Which of the 12 crystals that contain tin has an entropy at 298 K of 41.0 J/(K·mol of atoms), to within 1.0 J/(K·mol of atoms)? Calculations with PBEsol in VASP 6.6.1 answer this, taking one candidate at a time. Values of mean nearest-neighbour distance for the candidates, from earlier calculations:

```
candidate	structure	mean nearest-neighbour distance (Å)
TiFe2Sn	Heusler	2.58
SnPb2SeS2	P-3m1	2.94
MgSnB2O6	R-3	1.52
Ge5Sn3	P-43m	2.55
Hf4Ni4GeSn3	P-43m	2.57
LiAgPtSn	F-43m	2.77
TiCd2SnO6	R3	2.02
GeSn3O8	Immm	1.97
Sc3SnB	Pm-3m	2.49
SiSn2	I4_1/amd	2.77
HfSn3O8	Immm	2.07
ZrHf3Ni4Sn4	P-43m	2.61
```

In earlier results for crystals that contain tin, the entropy at 298 K mostly rises with the mean nearest-neighbour distance: a larger mean nearest-neighbour distance goes with a higher entropy at 298 K. The candidates are chosen accordingly. Calculation begins with SnPb2SeS2, which gives 46.0 J/(K·mol of atoms). The result exceeds the target. The next candidate has a smaller mean nearest-neighbour distance: SiSn2 (2.77 Å), giving 41.7 J/(K·mol of atoms). This is the crystal sought. The search is complete after two runs.